**Search over the biaxial strain in the (100) plane for a specified volume per atom in Si3Sn2 (Imm2)**

For Si3Sn2 (Imm2), we look for the biaxial strain in the (100) plane giving a volume per atom of 25.196 Å³, accepting results within 0.030 Å³. The calculations use LDA in SIESTA 5.4.2. Calculations can be carried out only at -1, -0.5, 0, +0.5 and +1 %, so any answer is restricted to these settings.

Starting at 0 % gives a value of 25.013 Å³. At this point the result is too low. It is known that stretching a crystal usually gives it more volume, so the search moves to +1 %, obtaining 25.358 Å³. A straight line through the last two runs reaches the target at about +0.53 %. The nearest available setting is +0.5 %, which gives 25.187 Å³. That is within the tolerance of the target value, and no further runs are needed.